Screening crystals of the CdI2 type by their maximum zone-centre phonon frequency without LO shift

Our question is which of 9 crystals of the CdI2 type has a maximum zone-centre phonon frequency without LO shift equal to 244.82 cm⁻¹, within a tolerance of 10.00 cm⁻¹. We answer it by calculating one candidate at a time, with PET-MAD-S 1.6+D3(BJ) in UPET.

For every candidate the mean atomic mass is already known, as listed in the following table.

| candidate | mean atomic mass (u) |
|---|---|
| PdO2 | 46 |
| ZrSe2 | 83 |
| ZrS2 | 52 |
| HfSe2 | 112 |
| PtO2 | 76 |
| MgBr2 | 61 |
| SnS2 | 61 |
| SnSe2 | 92 |
| HfS2 | 81 |

It helps to know a trend seen in earlier results for crystals of the CdI2 type: a higher mean atomic mass usually comes with a lower maximum zone-centre phonon frequency without LO shift. We rely on this trend when picking candidates. A first calculation is made for MgBr2. The result is 320.19 cm⁻¹. The result exceeds the target. Following the rule of thumb, we move to a higher mean atomic mass and calculate PtO2, whose mean atomic mass is 76 u. The result is 565.53 cm⁻¹. The value for PtO2 lies further from the target than before, so the mean atomic mass cannot be the only consideration. We nevertheless continue with the search. We are above the target, so we look for a higher mean atomic mass. The choice falls on HfSe2, with 112 u, which gives 230.07 cm⁻¹. This is too low, so we next choose a crystal with a lower mean atomic mass: SnSe2, whose mean atomic mass is 92 u. It gives 252.76 cm⁻¹. Since the value lies within the tolerance, this is the crystal we set out to find. In total the search required four runs.